Selecting crystals of space group P2_1/c by longitudinal speed of sound

Among 13 crystals of space group P2_1/c, one with a longitudinal speed of sound of 6.115 km/s within 0.100 km/s is sought. PBEsol calculations in the unnamed plane-wave code treat one candidate at a time. Earlier calculations give the volume per atom of each candidate, listed below.

```
candidate,volume per atom (Å³)
BeCuN,9.9
RbSeCF3,21.8
Al4RuOs,13.9
BaCaO4,14.8
ScTaPb2O6,13.2
BeInN,13.2
AgSb2,28.7
SrMgO4,11.9
ZnP4,17.7
IrSnSe,20.0
BeAgN,11.5
ZrHfO4,12.6
Ca2SiO4,13.3
```

In earlier results for crystals of space group P2_1/c, those whose volume per atom is larger mostly have a lower longitudinal speed of sound. The selection follows this rule, restricted to crystals of space group P2_1/c.

The search begins with Ca2SiO4, whose longitudinal speed of sound comes out at 7.015 km/s.

The result exceeds the target. Next is ZnP4, whose volume per atom is larger at 17.7 Å³, and it gives 5.782 km/s.

Linear estimate: a volume per atom of about 16.5 Å³. The nearest remaining candidate, BaCaO4 (14.8 Å³), gives 5.340 km/s.

The result for BaCaO4 moved away from the target, against the rule of thumb, so the volume per atom is not all that counts. The search continues. The next candidate, Al4RuOs, has a smaller volume per atom of 13.9 Å³ and gives 6.132 km/s.

With this result the crystal meets the target of 6.115 km/s, after four runs in all.